The question is which of 12 crystals of space group Cmmm has a density of states near the Fermi level within 0.02 states/eV per atom of 0.79 states/eV per atom. Calculations with PW91 in VASP 6.6.1 are made for one candidate after another. The geometries used here come from an earlier relaxation with PBE. Each candidate's mean atomic mass is already available. The values are given below.

```
candidate  mean atomic mass (u)
NbWO4                     56.79
TiAl2                     33.94
NbSiO4                    30.83
TaIrO4                    72.86
LaNiHgSi                 106.57
LaZnNiSi                  72.77
CoRu                      80.00
TiTaO4                    48.80
LaCdNiSi                  84.52
TaNbO4                    56.31
RuWO4                     58.15
WMo                      139.90
```

Earlier results for crystals of space group Cmmm point to a relation between mean atomic mass and density of states near the Fermi level. A higher mean atomic mass mostly comes with a higher density of states near the Fermi level. The search is guided by this relation.

The first candidate, TiTaO4, gives 0.56 states/eV per atom.

Since the result is too low, LaZnNiSi is chosen next for its higher mean atomic mass of 72.77 u. It yields 0.78 states/eV per atom.

The target was 0.79 states/eV per atom, and this result lies within the tolerance. This crystal is therefore the one that was sought.